# The maximum zone-centre phonon frequency without LO shift of crystals of four elements and the selection of a candidate

Calculations with PBEsol in the unnamed plane-wave code are used, one candidate at a time, to find which of 14 crystals of four elements has a maximum zone-centre phonon frequency without LO shift of 178.44 cm⁻¹ to within 20.00 cm⁻¹.

For each candidate, the mean nearest-neighbour distance is already known from earlier calculations and is given in the following table.

```
candidate           mean nearest-neighbour distance (Å)
K2ZrRuO6 (Fm-3m)                                 2.1042
HfRuWC (P-6m2)                                   2.3024
CuCNO (P6_3mc)                                   1.3474
CrCoRuSi (F-43m)                                 2.4806
Hf2SiGeO8 (Cmm2)                                 1.8726
Ba6SiGeO2 (P4/mmm)                               2.8663
Ba2GaSbO6 (P4/mmm)                               2.1386
Zn6Te3SeS2 (P31m)                                2.4184
La2TiFeO6 (Fm-3m)                                2.0957
CdHgSnSe3 (P3m1)                                 2.6817
LiTa2AgSe6 (R3)                                  2.4837
LaLuAl2O6 (P4/mmm)                               2.0067
TiV2CN2 (P-6m2)                                  2.0802
Li2TiWO6 (P4/m)                                  1.9836
```

The choice of the next candidate draws on earlier results for crystals of four elements: there, a larger mean nearest-neighbour distance mostly accompanies a lower maximum zone-centre phonon frequency without LO shift.

The first candidate is LaLuAl2O6, with a maximum zone-centre phonon frequency without LO shift of 789.30 cm⁻¹. To bring the value down, the next candidate is Zn6Te3SeS2, whose mean nearest-neighbour distance is larger at 2.4184 Å. The result is 301.34 cm⁻¹. Drawing a straight line through the last two results places the target near a mean nearest-neighbour distance of 2.5221 Å. The closest remaining candidate is LiTa2AgSe6, with 2.4837 Å, which yields 297.83 cm⁻¹. The result is too high, so the next candidate should have a larger mean nearest-neighbour distance: CdHgSnSe3, at 2.6817 Å, which gives 178.69 cm⁻¹. This crystal is therefore the one that was sought.